A search over the biaxial strain in the (0001) plane for the maximum zone-centre phonon frequency without LO shift of Al3GaO6 (R3)

This section determines the biaxial strain in the (0001) plane for which Al3GaO6 (R3) attains a maximum zone-centre phonon frequency without LO shift of 730 cm⁻¹, to within 2 cm⁻¹, using MACE-MPA-0 calculations in MACE 0.3.16. Only the settings -1.5, -0.75, 0, +0.75 and +1.5 % are available for the runs.

The initial run is made at 0 % and gives 708 cm⁻¹.

The result so far is too low, but with only one point the direction of change is not yet known. A second run at +0.75 % gives 697 cm⁻¹.

By a linear estimate from the two most recent runs, the target lies at about -1.50 %. The calculation at the nearest available setting, -1.5 %, gives 730 cm⁻¹.

This result lies close enough to the target, so no further runs are needed.